Among 12 crystals that contain titanium, we seek one with a formation energy of −1.5677 eV/atom within 0.0800 eV/atom. The calculations use rev-vdW-DF2 as implemented in VASP, one candidate at a time. The following table lists the mean nearest-neighbour distance of every candidate from earlier calculations.

| candidate | structure | mean nearest-neighbour distance (Å) |
|---|---|---|
| Ti3WSe7S | P3m1 | 2.540 |
| TiReMo2Te8 | Pmm2 | 2.726 |
| TiWTe3S | P-3m1 | 2.643 |
| Ti2SnS6 | P-31m | 2.460 |
| TiTe2 | CdI2 type | 2.767 |
| ZrHfTi2Te8 | P2/m | 2.807 |
| Zr2TiS6 | C2/m | 2.489 |
| HfTiTe2Se2 | Pm | 2.661 |
| TiWO5 | Pmc2_1 | 1.804 |
| PbTiO3 | R3m | 2.006 |
| HfTiTe4 | P-3m1 | 2.826 |
| Hf4TiSnS12 | P-1 | 2.510 |

The choice of candidates follows a trend in earlier results for crystals that contain titanium. There, a larger mean nearest-neighbour distance mostly comes with a higher formation energy.

1. Our first candidate, TiReMo2Te8, yields −0.2691 eV/atom.
2. The value lies above the target, so we move to a smaller mean nearest-neighbour distance. PbTiO3 has 2.006 Å and gives −2.5447 eV/atom.
3. The result undershoots. A larger mean nearest-neighbour distance should help, so we take Zr2TiS6 (2.489 Å). It returns −1.6140 eV/atom.

This lies within the tolerance, so this crystal is the one looked for.